A crystal with an effective hole mass of 0.402 mₑ within 0.010 mₑ is sought among 8 crystals of space group R3m. The calculations, performed one candidate at a time, employ PBEsol+D3 in SIESTA.

The band gap of each candidate, known from earlier calculations, is listed below.

| candidate | band gap (eV) |
|---|---|
| Mg5Se2S3 | 2.702 |
| Al3In2As3P2 | 0.871 |
| Al2TeSe | 0.896 |
| MgZn4SeS4 | 1.869 |
| AlTlAsP | 0.298 |
| MgZnSe2 | 1.806 |
| AgBiPCl | 0.464 |
| Al2SeS | 1.118 |

Within crystals of space group R3m, a larger band gap has mostly been found together with a larger effective hole mass in previous results, and this observation informs which candidate is examined next. The initial candidate, Al3In2As3P2, returns an effective hole mass of 0.226 mₑ. With the result too low, MgZnSe2 is selected for its larger band gap (1.806 eV). Its calculated value is 0.328 mₑ. A linear estimate from the two most recent results suggests a band gap of approximately 2.484 eV. The nearest remaining candidate is Mg5Se2S3, with 2.702 eV, which yields 0.713 mₑ. A straight line through the last two results places the target at a band gap of about 1.978 eV. Among the remaining candidates, MgZn4SeS4 (1.869 eV) comes closest and gives 0.424 mₑ. The search thus closes without a result. Within the framework of the guiding rule, the results indicate that the wanted crystal should have a band gap from 1.806 eV to 1.869 eV, a range that contains none of the untried candidates. The closest result, obtained for MgZn4SeS4, was 0.424 mₑ.